### Search among crystals that contain thorium for a given transverse speed of sound

The task is to find, among 11 crystals that contain thorium, one with a transverse speed of sound of 2.3 km/s to within 0.1 km/s. Candidates are calculated one by one with r2SCAN in the unnamed code.

The table below lists the volume per atom for each candidate, taken from earlier calculations.

| candidate | structure | volume per atom (Å³) |
|---|---|---|
| ThN | rock salt | 17.3 |
| ThPt3 | Cu3Au type | 18.7 |
| ThAl8Cu4 | I4/mmm | 15.4 |
| Th2AsPTe2 | P-4m2 | 27.1 |
| ThRu2Ge2 | I4/mmm | 18.2 |
| Th2GaH4 | I4/mcm | 13.3 |
| ThSbTe | P4/nmm | 30.3 |
| ThIr | Cmcm | 23.4 |
| ThNa2F6 | P-62m | 13.0 |
| ThGa | Cmcm | 25.7 |
| ThAsTe | P4/nmm | 27.7 |

The choice is guided by earlier results for crystals that contain thorium, in which a larger volume per atom is mostly accompanied by a lower transverse speed of sound. The search begins with ThN, which gives 2.8 km/s. The result exceeds the target. The next candidate is therefore ThGa, whose volume per atom is larger at 25.7 Å³, and it yields 2.2 km/s. This crystal meets the target within the tolerance and is the one sought, found after two runs.